At which share of Al replaced by In does the density of Al2Ga2Sb3As (R3m) come to 5.35 g/cm³, within 0.04 g/cm³? This is answered with calculations using PBEsol in the unnamed code. The choice is limited to 0, 16.7, 66.7, 83.3 and 100 %, because runs were possible only at these settings.

We start at 16.7 %, which gives 4.97 g/cm³.

This is too low, and one run does not show which way to go, so a second run is made at 0 %. It gives 4.83 g/cm³.

A linear estimate based on the last two runs points to about 62 %. We therefore run at 66.7 %, the closest available setting, and obtain 5.37 g/cm³.

This is within the tolerance, so the search ended after three runs.